Here I look among 13 crystals that contain zinc for one with an effective electron mass of 0.20 mₑ within 0.01 mₑ, calculating each candidate in turn with PBE in SIESTA.

From earlier calculations, the candidates have the following band gaps.

\begin{tabular}{lr}
\hline
candidate & band gap (eV) \\
\hline
Mg5Zn3TeSeS6 (Cm) & 1.39 \\
MgZnAl4O8 (F-43m) & 4.32 \\
ZnCdGe2O4 (Cm) & 1.06 \\
ZnCdSiGeO6 (R3) & 1.52 \\
ZnCu4HgSi2Se8 (C2) & 0.31 \\
ZnSnO2 (Imma) & 1.54 \\
Zn5CdO6 (P3m1) & 0.30 \\
ZnCd3Se2S2 (Pm) & 0.77 \\
MgZn2CdO4 (P-42m) & 0.90 \\
ZnSiO3 (Pmn2\_1) & 2.70 \\
Zn2CdTe3 (Imm2) & 0.95 \\
Zn3HgSe4 (P3m1) & 0.39 \\
Mg6Zn3CdO10 (Pm) & 2.34 \\
\hline
\end{tabular}

Earlier results for crystals that contain zinc show that those with a larger band gap mostly have a larger effective electron mass. I use this to choose the next candidate.

1. First I calculate ZnCd3Se2S2: 0.10 mₑ.
2. Too low. I move to a larger band gap and choose Mg5Zn3TeSeS6 (1.39 eV), which gives 0.20 mₑ.

The result is within the tolerance, so this is the crystal I wanted.